A target electron affinity among films with (100) faces

This search covers 10 films with (100) faces. The target is an electron affinity of 5.06 eV, within 0.08 eV. PBE+D3 calculations in GPAW are run for one candidate at a time. The geometries used here come from an earlier relaxation with PBE.

For each candidate, the band gap is already available from earlier calculations. These values are collected in the following table.

```json
[
  {"candidate": "Ga2InAsP2(100)", "crystal structure": "–", "film": "8 Å, As at the surface", "band gap (eV)": 1.3},
  {"candidate": "MgH2(100)", "crystal structure": "rutile", "film": "13.5 Å", "band gap (eV)": 3.4},
  {"candidate": "InCuSe2(100)", "crystal structure": "Pmn2_1", "film": "8.3 Å", "band gap (eV)": 0.4},
  {"candidate": "Ga4In2AsP4N(100)", "crystal structure": "–", "film": "8 Å, N at the surface", "band gap (eV)": 1.0},
  {"candidate": "CaCdF4(100)", "crystal structure": "Pmmn", "film": "5.8 Å", "band gap (eV)": 3.6},
  {"candidate": "SiO2(100)", "crystal structure": "rutile", "film": "12.7 Å", "band gap (eV)": 4.6},
  {"candidate": "Ga3As2P(100)", "crystal structure": "Imm2", "film": "4.0 Å", "band gap (eV)": 1.7},
  {"candidate": "ZnSnO3(100)", "crystal structure": "C2/m", "film": "10.4 Å", "band gap (eV)": 1.6},
  {"candidate": "Ga2O3(100)", "crystal structure": "C2/m", "film": "18.2 Å", "band gap (eV)": 2.0},
  {"candidate": "BAsO4(100)", "crystal structure": "I-4", "film": "6.9 Å", "band gap (eV)": 3.3}
]
```

Among films with (100) faces, a larger band gap mostly goes with a smaller electron affinity. The search uses this rule to choose the next candidate.

1. The first candidate is SiO2(100). Its electron affinity comes out as 3.92 eV.
2. The result falls short of the target. So we choose Ga2O3(100), whose band gap is smaller at 2.0 eV. Its result is 5.05 eV.

This is the crystal that was looked for. No further candidates need to be checked.